# Adjusting biaxial strain in the (100) plane to reach a target in-plane stress in Zr2SiGeO8 (I-4)

To find the biaxial strain in the (100) plane that gives Zr2SiGeO8 (I-4) an in-plane stress of 3.45 GPa (within 0.70 GPa), we ran a series of PBE calculations in VASP. Keep in mind that the calculations are available at -2, -1, +1 and +2 % and at no other settings.

We start at −1 %. This gives −3.51 GPa. The current value is too low, and more stretching needs more tensile stress. This points to +1 % as the next setting. The run gives 3.20 GPa. This is acceptably close to the target of 3.45 GPa, so the search is complete.